The question is at which share of O replaced by S the lattice parameter b of Li3AlGa2O6 (C2/m) reaches 8.7901 Å, within 0.1000 Å. I answer it with SevenNet-0 calculations in SevenNet 0.13.0. For this check, calculations are possible at 0, 16.7, 83.3 and 100 % only, and I cannot add intermediate settings.

At 100 % the result is 10.6524 Å. The first run was at the end of the setting range, and its value was too high. With only one direction left, I moved to 83.3 %, which gave 10.4729 Å. That step went the right way but not far enough, so I moved on to 16.7 %. It gives 9.1798 Å. Closer, but still short of the target. Going further, to 0 %, gives 8.7402 Å. That meets the target within tolerance. I ended the search after four runs. An interpolation between the runs puts the exact value of 8.7901 Å at about 1.9 %.